The task is to determine the biaxial strain in the (100) plane that brings the volume per atom of Zn2Be (Amm2) to 12.52 Å³ ± 0.01 Å³, by calculations with PBE in VASP. No setting other than -1, -0.5, 0, +0.5 and +1 % is available for a run.

Run one is made at −1 % and gives 12.49 Å³. The current result is too low, and stretching a crystal usually gives it more volume. This points to −0.5 % as the next setting. The run there gives 12.56 Å³. The search ends without a match. Settings −1 % and −0.5 % are neighbours, and their results bracket the target of 12.52 Å³. Neither is within the tolerance. The nearest result is 12.49 Å³, from −1 %. Linear interpolation places the target at about −0.79 %.